Calculations with PET-MAD-S 1.6 in UPET search 9 crystals of space group C222_1 for a Debye temperature of 403.9 K, within 8.0 K. One candidate is calculated at a time.

Earlier calculations give the volume per atom of each candidate. The table below lists them.

\begin{tabular}{lr}
\hline
candidate & volume per atom (Å³) \\
\hline
AlGa2Sb2As & 26.8 \\
Si4GeSn & 22.8 \\
In3SbP2 & 28.5 \\
BaSrSi4 & 24.3 \\
AlGa2AsN2 & 14.3 \\
BaCaSi4 & 23.3 \\
AlGaInSb2P & 27.7 \\
Si2Ge3Sn & 23.6 \\
Al3AsP2 & 21.3 \\
\hline
\end{tabular}

Earlier results for crystals of space group C222_1 suggest a rule. A larger volume per atom mostly comes with a lower Debye temperature. Candidates were chosen with this in mind. The first candidate is AlGa2AsN2. Its Debye temperature is 520.4 K. This exceeds the target. Al3AsP2 is chosen next, since its volume per atom of 21.3 Å³ is larger. The result is 474.9 K. This lies above the target. A larger volume per atom is needed. BaSrSi4 has 24.3 Å³ and gives 323.2 K. From the last two results, a linear estimate gives a volume per atom of about 22.7 Å³. The next candidate is Si4GeSn, with 22.8 Å³. It gives 406.0 K. The crystal meets the condition. The search took four runs.